Using VASP with PBE, I determine at which strain along [0001] under uniaxial stress the uniaxial stress of Li2TaNbO6 (R3) is 1.7 GPa, to within 0.3 GPa. The protocol allows runs at -1.6, -0.8, +0.8 and +1.6 % and at no other settings.

Run 1 is at -0.8 %. It gives -1.6 GPa.
So far the value is too low. It is known that more stretching needs more tensile stress. I therefore choose +0.8 % as the next setting and obtain 1.6 GPa.
This is within the tolerance, so I stop here.